## Screening crystals that contain cadmium by Debye temperature

Among 11 crystals that contain cadmium, one with a Debye temperature of 168.8 K within 5.0 K is the goal. We compute the Debye temperature candidate by candidate with PBEsol in VASP. Each candidate's mean atomic mass is known in advance, as the following table shows.

| candidate | mean atomic mass (u) |
|---|---|
| CdCoAs (P4/nmm) | 82 |
| Mg2ZnCd2Te5 (R3m) | 98 |
| Cd2HgSe3 (I-4m2) | 110 |
| ZnCdF4 (Cmmm) | 42 |
| MgBeCd2Te4 (P3m1) | 96 |
| Mg3CdTe2Se2 (Pmmm) | 75 |
| Cd6TeS5 (P31m) | 80 |
| Cd5Te2SeS2 (R3m) | 96 |
| Cd4TeSe3 (P-43m) | 102 |
| KCdP (P4/nmm) | 61 |
| CdSiAs2 (I-42d) | 73 |

The search draws on a trend among crystals that contain cadmium: in earlier results, those with a higher mean atomic mass mostly show a lower Debye temperature.

First in line is Cd4TeSe3, with a calculated Debye temperature of 174.0 K.

Too high, so we pick a crystal with a higher mean atomic mass. The choice is Cd2HgSe3, at 110 u, which gives 167.5 K.

With 167.5 K, Cd2HgSe3 meets the target after two runs.